Aim of these runs: find the pressure at which the volume per atom of TiC (rock salt) comes to 9.68 Å³ within 0.03 Å³. Method: r2SCAN, program: the unnamed code. I can only run the calculations at -2, -1, 0, 0.3, 0.7, 0.9, 1.5, 2.1, 3, 4.2, 4.5, 5, 7.5, 10, 15, 22.5, 30 and 45 GPa.

At 0.7 GPa the first run gives 10.11 Å³. Pressure lowers the volume per atom. With the current value too high, that points me to 0.9 GPa, and the run there gives 10.10 Å³. A straight line through the last two runs reaches the target at about 9.30 GPa. The nearest available setting is 10 GPa, which gives 9.78 Å³. From a straight line through the last two runs the target should lie at about 12.84 GPa. At 15 GPa, the closest I can use, I get 9.62 Å³. I end the search without a match. 9.68 Å³ lies between the results for 10 GPa and 15 GPa, which are neighbours, yet both miss by more than the tolerance. 15 GPa comes nearest with 9.62 Å³. Interpolating linearly between them, I would expect 9.68 Å³ at about 13.12 GPa.